The question is at which biaxial strain in the (100) plane the volume per atom of Ga2O3 (C2/m) reaches 10.659 Å³, within 0.020 Å³. I answer it with PBEsol calculations in the unnamed code. I can run the calculation at -2.4, -1.2, 0, +1.2 and +2.4 % and at no other setting.

My first setting was 0 %, which gives 10.559 Å³. The value so far is too low. Since stretching a crystal usually gives it more volume, I moved to +2.4 %, which gave 10.750 Å³. A straight line through the last two runs reaches the target at about +1.3 %. The nearest available setting is +1.2 %, which gives 10.654 Å³. The result is within tolerance of the target, so no further runs are needed. Total: three runs.